The task is to find, among 13 crystals that contain tantalum, one whose formation energy is -0.8564 eV/atom within 0.0600 eV/atom. Candidates are calculated one by one with r2SCAN+SOC, using the unnamed plane-wave code.

Each candidate's mean atomic mass is known beforehand and appears in the table below.

```
candidate   structure  mean atomic mass (u)
ZrTaVN3           P-6                 60.86
TaIr3      Cu3Au type                189.40
ZrHfTaN3         P3m1                 82.11
Ta4Al3         P6/mmm                114.96
Ta3Mo2           R-3m                146.95
ZrTaAlC        P6_3mc                 77.79
TiTaAlC        P6_3mc                 66.95
TaPt3      Cu3Au type                191.55
TiTaCu2         P-6m2                 88.98
Ta2GaMo       Heusler                131.89
TaMoSi           Fmmm                101.66
Ta3WSi2          Fmm2                130.48
Ta5Nb            R-3m                166.28
```

Within crystals that contain tantalum, earlier results show the formation energy mostly rising as the mean atomic mass does, so that a higher mean atomic mass points to a higher formation energy. This guides the selection.

Calculated first, TaMoSi has a formation energy of -0.4402 eV/atom. The result lies above the target. The next candidate therefore has a lower mean atomic mass, namely TiTaAlC at 66.95 u, and gives -0.7668 eV/atom. Being too high, the value points to a lower mean atomic mass. Accordingly, ZrTaVN3 (60.86 u) is calculated next, giving -1.2789 eV/atom. In this case the search yields no crystal that meets the requirement. According to the calculations and the rule that directed the choice of candidates, the mean atomic mass sought lies between 60.86 u and 66.95 u. None of the untried crystals has a value there. The closest of the results, -0.7668 eV/atom, was obtained for TiTaAlC in the course of three runs.